PET-MAD-S 1.6 calculations in UPET are used to find the pressure at which Zn2AsI (P-6m2) has a density of 6.17 g/cm³, to within 0.01 g/cm³. Only the settings 0, 0.5, 1 and 2 GPa are open for runs.

Starting at 0 GPa, the result is 6.11 g/cm³. Current value: too low. It is known that pressure raises the density. This points to 1 GPa as the next setting, and it gives 6.23 g/cm³. Drawing a straight line through the last two results gives about 0.50 GPa. 0.5 GPa is the nearest setting and yields 6.17 g/cm³. This meets the target within the tolerance, and no further runs are needed.